Goal: a volume per atom of 17.0 Å³ ± 0.1 Å³ for Ti (hcp), by varying the biaxial strain in the (0001) plane. Calculations: PBEsol, the unnamed code. The search is restricted to the settings -1.5, 0, +1.5 and +3 %.

At 0 %: 16.7 Å³.

Stretching a crystal usually gives it more volume. With the value too low, the search moves to +1.5 %, which gives 17.0 Å³. The target of 17.0 Å³ is met within the tolerance, and the search stops here.